# Finding the pressure that gives SrTiAl2O6 (R32) a chosen lattice parameter c

At which pressure does the lattice parameter c of SrTiAl2O6 (R32) come to 12.822 Å, within 0.020 Å? Calculations with PBEsol in Quantum ESPRESSO answer this. Runs are available only at the following settings: 0, 2.5, 5 and 7.5 GPa.

At 0 GPa, the starting point, the result is 12.878 Å.
At this point the value is too high. We know that pressure usually shortens the lattice parameters. Following that, the next choice is 5 GPa, and the result is 12.712 Å.
The last two runs, joined by a straight line, give an estimate of about 1.7 GPa. The next run therefore goes to 2.5 GPa, the nearest available setting, giving 12.792 Å.
The search ends without a match. Settings 0 GPa and 2.5 GPa are neighbours, and the target of 12.822 Å falls between their results, yet both miss the tolerance. The nearer one is 2.5 GPa, which gives 12.792 Å. Drawing a straight line between the two results puts 12.822 Å at roughly 1.6 GPa.